# The mean nearest-neighbour distance of crystals of space group I4/mmm: picking a crystal that meets a target

The task: among 11 crystals of space group I4/mmm, find one with a mean nearest-neighbour distance of 2.11 Å, give or take 0.02 Å. Each candidate is calculated separately with MACE-MPA-0, using MACE 0.3.16.

For every candidate the mean atomic mass is already known. Here it is:

| candidate | mean atomic mass (u) |
|---|---|
| YIr2Si2 | 105.9 |
| Co2Cu | 60.5 |
| Nb3Ni4 | 73.4 |
| Nb5SbO6 | 56.9 |
| TaNb2W2 | 146.9 |
| Sr2ZnN2 | 53.7 |
| Ba2SrHf4SnO12 | 69.3 |
| CuPd2 | 92.1 |
| CsO2 | 55.0 |
| CaRu2P2 | 60.8 |
| MnCo5Pt2 | 92.5 |

For crystals of space group I4/mmm, earlier results show the mean atomic mass and the mean nearest-neighbour distance mostly rising together, so a higher mean atomic mass suggests a larger mean nearest-neighbour distance. That guides our choice.

1. First up is CsO2, with a result of 1.88 Å.
2. Since the result is too low, Nb3Ni4 comes next. Its mean atomic mass of 73.4 u is higher. The calculation gives 2.59 Å.
3. A linear estimate from the last two results suggests a mean atomic mass of roughly 61.0 u. We take CaRu2P2, whose mean atomic mass of 60.8 u is nearest, and get 2.51 Å.
4. Too high a result points to a lower mean atomic mass, and Nb5SbO6, at 56.9 u, is calculated next, yielding 2.12 Å.

So this crystal is the one we were looking for.